Searching films that contain nitrogen for a given ionisation energy

The task is to find, among 10 films that contain nitrogen, a crystal with an ionisation energy of 5.849 eV within 0.080 eV. We use LDA in CP2K and treat the candidates one by one. We take the crystal structures from relaxations carried out beforehand with PBEsol.

Previous calculations provide the band gap of all candidates, and the following table summarizes them.

```
candidate       crystal structure    film  band gap (eV)
Ga3AlN4(11-20)               P3m1   7.9 Å           1.90
NaN3(100)                    C2/m  11.8 Å           4.02
In2PN(11-20)                 P3m1   5.7 Å           0.55
YAlN2(11-20)                 R-3m   4.8 Å           0.33
GaAl3N4(010)                   Cm   4.7 Å           1.82
Sc2GaInN4(110)             P4/mmm   9.0 Å           0.19
Al3InN4(11-20)               P3m1   4.8 Å           1.10
AlGaPN(11-20)                P3m1   5.2 Å           1.11
InAlN2(100)                Pmn2_1   9.9 Å           1.34
NaSnN(11-20)               P6_3mc   5.0 Å           0.36
```

The choice of candidates draws on earlier results for films that contain nitrogen: within this group, a higher ionisation energy mostly accompanies a larger band gap. We begin with YAlN2(11-20), which gives 3.520 eV. Too low a value calls for a larger band gap. With 4.02 eV, NaN3(100) fits, and its calculation yields 5.782 eV. This is the crystal the search looks for, and the search ends after two runs.